We sought, among 12 films that contain gallium, one with an electron affinity of 4.02 eV, within 0.04 eV. The electron affinity was calculated for one candidate at a time, using r2SCAN in VASP 6.6.1. The crystal structures used here had previously been relaxed with PBE.

Values of the band gap from earlier calculations are available for all candidates and are collected in the table below.

```
candidate           crystal structure                     film  band gap (eV)
GaInTe2(11-20)                   R-3m                    8.6 Å            0.3
GaInAsN(11-20)                   P3m1                    7.4 Å            0.4
Al10Ga5Sb6As9(100)                  –  10 Å, Sb at the surface            0.6
AlGa2InO6(100)                      –  12 Å, In at the surface            2.8
AlGa2In2P5(11-20)                 R3m                    6.0 Å            0.9
Al2Ga2InAs5(010)                   Cm                    8.2 Å            1.5
Al2GaSb2As(11-20)                P3m1                    8.6 Å            1.1
Al4Ga2Sb3As3(100)                   –   8 Å, Sb at the surface            0.8
GaAlN2(010)                    Pmc2_1                   11.0 Å            2.5
GaCuSeS(010)                       Cc                    7.8 Å            1.4
Ga2AsN(11-20)                    P3m1                    5.4 Å            0.7
GaIn2Sb2As(100)                  Imm2                    8.9 Å            1.0
```

For films that contain gallium, earlier results indicate that the electron affinity is mostly smaller where the band gap is larger. This served as a guide in the search.

For AlGa2In2P5(11-20), the first candidate, the calculated electron affinity is 4.76 eV.

Next, GaAlN2(010) was chosen for its larger band gap of 2.5 eV, since the previous value was too high. It yields 3.47 eV.

Next, Al2Ga2InAs5(010) was chosen for its smaller band gap of 1.5 eV, since the previous value was too low. It yields 3.94 eV.

Assuming a linear relation between the last two points, the target corresponds to a band gap of roughly 1.3 eV. Among the candidates left, GaCuSeS(010) is closest at 1.4 eV, and it yields 3.97 eV.

The result falls short of the target. Moving to a smaller band gap, we calculated Al2GaSb2As(11-20) (1.1 eV) and obtained 4.04 eV.

Since its value matches the target of 4.02 eV within the tolerance, this crystal is the one that was looked for.